## Finding the biaxial strain in the (110) plane that gives InSb (zinc blende) a desired volume per atom

For InSb (zinc blende), the biaxial strain in the (110) plane is sought at which its volume per atom comes to 34.233 Å³, within 0.070 Å³, by means of r2SCAN+D3(BJ) calculations performed with VASP. Calculations are available only at -1, 0, +1 and +2 %, so the answer can be given only in terms of these settings.

The first run, at 0 %, gives 34.651 Å³.

The value obtained so far is too high, and since stretching a crystal usually gives it more volume, the next run was placed at -1 %, which gave 34.215 Å³. Since this agrees with the target of 34.233 Å³ within the tolerance, no further runs are needed.